Selecting one of the crystals of space group C2/m by mean nearest-neighbour distance

Among 10 crystals of space group C2/m, I searched for one with a mean nearest-neighbour distance within 0.030 Å of 2.647 Å, calculating the candidates one at a time with SevenNet-0 in SevenNet 0.13.0. For all candidates, the mean atomic mass was known beforehand. It is listed here.

```
candidate  mean atomic mass (u)
Sc7AlN8                   28.36
Cr2GaAuO4                 54.34
ZrAlW2C4                  66.74
WMoSi4                    65.36
GdGa3O6                   46.24
Hf5N5O2                   82.87
K2AuF4                    50.17
Ti3SiSe8                  66.95
AlGaTe3                   95.90
NaCrO2                    26.75
```

For crystals of space group C2/m, earlier results indicate that a higher mean atomic mass mostly goes with a larger mean nearest-neighbour distance, and I chose the candidates with this in mind.

For the first candidate, GdGa3O6, the mean nearest-neighbour distance is 1.921 Å.

That is too low, so I turned next to a crystal with a higher mean atomic mass: AlGaTe3, whose mean atomic mass is 95.90 u. It gives 2.708 Å.

A straight line through the last two results puts the target at a mean atomic mass of about 92.05 u. Of the remaining candidates, Hf5N5O2 comes nearest, at 82.87 u. It gives 2.175 Å.

I made three runs in total and did not find the crystal I was looking for. By the rule behind the search and the values obtained, its mean atomic mass should lie between 82.87 u and 95.90 u. None of the candidates left untried falls in that window. The nearest value came from AlGaTe3, with 2.708 Å.